The task is to bring the lattice parameter a of B2PN (P3m1) to 3.020 Å, within 0.005 Å, by changing the share of P replaced by As. Each run is a GFN1-xTB calculation in tblite 0.8.0. Only a fixed set of settings can be used. These are 0, 33.3, 66.7 and 100 %.

The first run, at 33.3 %, gives 2.954 Å. The value is too low. We do not yet know the direction, so a second run is made at 0 %. The result is 2.922 Å. This moved away from the target. The next run is at 100 %, on the other side. The result is 3.020 Å. This meets the target. The search is over after three runs.